### ScTiInC (P-6m2) with the shear strain between [0001] and [11-20] varied to match a required mean nearest-neighbour distance

We wanted to find the shear strain between [0001] and [11-20] at which the mean nearest-neighbour distance of ScTiInC (P-6m2) came to 2.3708 Å, within 0.0010 Å, and answered this with PBEsol calculations in VASP. Only 0, +1.8, +3.6 and +5.4 % were open to calculation, so the answer had to be chosen from among these values.

The first run, at +3.6 %, gave 2.3774 Å. Too high, but one run alone did not reveal which way to move. A run at 0 % followed and gave 2.3956 Å.

According to a straight line through the two latest points, the target lay near +4.9 %. A run at +5.4 %, as close to this as possible, gave 2.3702 Å. The value was within the tolerance of the target, which ended the search.